Calculations with GPAW, using PBEsol, are employed to determine the biaxial strain in the (001) plane at which the volume per atom of MgZnAl4O8 (F-43m) equals 9.569 Å³ to within 0.010 Å³. Calculations are, however, available only at 0, +1.2, +2.4 and +3.6 %, so the answer must be drawn from these settings alone.

A first calculation at +1.2 % produces 9.665 Å³. 0 % is the setting taken next. The reasoning is straightforward: the value is at present too high, and stretching a crystal usually gives it more volume. At 0 % the calculation gives 9.563 Å³. The result lies within the tolerance, so no further runs are needed.